Which biaxial strain in the (0001) plane gives Ni2Ge (P6_3/mmc) a mean nearest-neighbour distance of 2.387 Å, within 0.002 Å? Runs with PBE in Quantum ESPRESSO settle it. Calculations can be done at -2, -1, 0, +1 and +2 % and at no other setting.

Starting at 0 % gives 2.399 Å. The current value is too high. It is known that stretching a crystal usually moves its atoms apart. This points to -1 %, and the run there gives 2.390 Å. Still short of the target after a step in the right direction. At -2 % the result is 2.382 Å. Between -2 % and -1 % the result crosses 2.387 Å, yet neither setting lands within the tolerance. No setting in between is available. The nearest result is 2.390 Å, from -1 %. Interpolating linearly gives about -1.4 %.